**Finding a crystal with a set density among crystals that contain zirconium**

The task is to find which of 10 crystals that contain zirconium has a density of 6.6 g/cm³, within 0.2 g/cm³. The density is calculated one candidate at a time with PBE in VASP.

For each candidate, the mean atomic mass is already known, as listed below.

| candidate | structure | mean atomic mass (u) |
|---|---|---|
| ZrAlWC | P6_3mc | 79 |
| ZrHf3O8 | P4/mmm | 63 |
| Zr2Nb4C3N3 | P3m1 | 53 |
| Zr3CN | R3c | 60 |
| ZrHfW3Mo | R3m | 153 |
| LiZrCuS3 | Cmcm | 43 |
| ZrSi7C8 | R3m | 24 |
| ZrTi3O8 | P3m1 | 30 |
| ZrMnB2O6 | R-3 | 26 |
| Zr5AlSb3 | P6_3/mcm | 94 |

Earlier results for crystals that contain zirconium show that those with a higher mean atomic mass mostly have a higher density. That gives a sensible way to choose which candidate to try.

Starting with ZrTi3O8, the calculated density is 1.9 g/cm³. Too low, so the next choice is a crystal whose mean atomic mass is higher. That is Zr5AlSb3, at 94 u, and it comes out at 7.3 g/cm³. Drawing a straight line through the last two points, the target should lie near a mean atomic mass of 86 u. The closest remaining candidate is ZrAlWC at 79 u, which gives 8.7 g/cm³. The result for ZrAlWC moved away from the target, against the rule of thumb, so the mean atomic mass is not all that counts. The search goes on. Since the value was above the target, we chose a crystal with a lower mean atomic mass. The choice was Zr3CN, at 60 u, which gave 6.6 g/cm³. This crystal is the answer, since its result is within the tolerance of the target.